This search runs through 14 crystals that contain tantalum one at a time, calculating the density of states near the Fermi level with PBEsol in Quantum ESPRESSO, until one gives 0.440 states/eV per atom within 0.010 states/eV per atom. The crystal structures were relaxed beforehand with r2SCAN. Known beforehand for all candidates is the mean atomic mass, given here:

```
candidate,structure,mean atomic mass (u)
TaNbS5,Pm,62.0
ZrTaVSi6,P2,54.6
TaNbSe5,Pm,95.5
TaInAg2O5,P4mm,65.7
TiTaNbC3,I4mm,59.6
TaNb2N3,P-3m1,68.1
TaNb3Mo2C3,P3m1,76.4
Hf2Ta2NbC5,Imm2,87.2
TaWMo2P4,Pmm2,85.1
Ti2Ta2NbC5,Imm2,61.1
Ta3WN2,Imm2,125.8
TaCu,R-3m,122.2
TaWMo2N4,Pmm2,76.6
TaWC2,Pmm2,97.2
```

For crystals that contain tantalum, earlier results link a higher mean atomic mass to a higher density of states near the Fermi level in most cases. Candidates are chosen with this in mind.

First, TiTaNbC3 is calculated. Result: 0.334 states/eV per atom. The result falls short of the target. Next comes TaNb3Mo2C3, whose mean atomic mass is higher at 76.4 u. Result: 0.405 states/eV per atom. The last two results define a straight line that reaches the target at a mean atomic mass of about 84.7 u. The next candidate, TaWMo2P4 (85.1 u), gives 0.440 states/eV per atom. The crystal meets the criterion, so no further candidate is needed. Total: three runs.